A crystal with a specified volume per atom from among crystals that contain arsenic

We sought which of 14 crystals that contain arsenic has a volume per atom of 20.69 Å³, within 0.50 Å³, calculating the volume per atom one candidate at a time with AM05 in SIESTA 5.4.2. The table below gives the known mean atomic mass for all candidates.

<table>
<tr><th>candidate</th><th>structure</th><th>mean atomic mass (u)</th></tr>
<tr><td>NbAs2</td><td>Pa-3</td><td>81</td></tr>
<tr><td>Bi3As</td><td>Cm</td><td>175</td></tr>
<tr><td>Ga5AsP4</td><td>I-4m2</td><td>55</td></tr>
<tr><td>NaBeAs</td><td>P6_3/mmc</td><td>36</td></tr>
<tr><td>CsRb4Ca2As3</td><td>I4/mmm</td><td>78</td></tr>
<tr><td>Ga2SbAs</td><td>P3m1</td><td>84</td></tr>
<tr><td>KSrFe4As4</td><td>C2/m</td><td>65</td></tr>
<tr><td>Al2In3As5</td><td>I-4m2</td><td>77</td></tr>
<tr><td>GaAlAs2</td><td>P-4m2</td><td>62</td></tr>
<tr><td>In2AsP</td><td>Cm</td><td>84</td></tr>
<tr><td>NaBeAs</td><td>half-Heusler</td><td>36</td></tr>
<tr><td>AlIn2SbAs2</td><td>Imm2</td><td>88</td></tr>
<tr><td>InBSbAs</td><td>Pmm2</td><td>81</td></tr>
<tr><td>YAs</td><td>rock salt</td><td>82</td></tr>
</table>

Since earlier results for crystals that contain arsenic show that a higher mean atomic mass mostly goes with a larger volume per atom, the candidates are chosen with this in mind. For the first candidate, CsRb4Ca2As3, the calculation gives 36.68 Å³. Being too high, this led us to a candidate with a lower mean atomic mass, namely NaBeAs (P6_3/mmc) (36 u), for which the calculation gives 18.37 Å³. As the result is too low, GaAlAs2 was taken next because of its higher mean atomic mass, 62 u, and it gives 23.17 Å³. A linear estimate from the last two results places the target near a mean atomic mass of 49 u. The closest remaining candidate is Ga5AsP4, with 55 u. It gives 21.03 Å³. Since this lies within the tolerance, this crystal is the one that was looked for, and four runs were needed in all.